Finding a crystal with a chosen band gap among crystals that contain calcium

Which of 10 crystals that contain calcium has a band gap of 2.6 eV, within 0.1 eV? To find out, the band gap was calculated for one candidate after another with PBEsol in GPAW 26.7.0. All structures had first been relaxed with PBE, and these relaxed structures were then used for the calculations. The mean atomic mass of each candidate is already known and is listed in the table below.

| candidate | structure | mean atomic mass (u) |
|---|---|---|
| Ca2ZrTiO6 | I4/m | 32 |
| CaMoO4 | I4_1/a | 33 |
| CaTiBePb2 | P4/nmm | 102 |
| CaTi2PbO6 | I-42m | 44 |
| CaSnB2O6 | R-3 | 28 |
| BaCaCl2F2 | R-3m | 48 |
| CaTiSnPbO6 | I-4 | 51 |
| Ba2CaIrO6 | Fm-3m | 60 |
| Ca2SbPSe6 | Fm-3m | 71 |
| Ca4Li2PbBi | R-3m | 74 |

Previous results indicate that, for crystals that contain calcium, those with a higher mean atomic mass tend to have a smaller band gap. I used this to select the candidates. The first candidate is Ca4Li2PbBi, and its band gap comes out as 0.0 eV. As this is too low, a crystal with a lower mean atomic mass was needed, and CaMoO4, at 33 u, gives 3.3 eV. The last two results give a linear estimate of about 42 u for the mean atomic mass. Among those left, CaTi2PbO6 comes nearest at 44 u, and its result is 1.9 eV. The closest result obtained was 3.3 eV, for CaMoO4. According to the trend in the results and the guiding rule, a mean atomic mass between 33 u and 44 u would be needed, but no candidate left to try had a value in that range, and so the search was brought to an end at this point.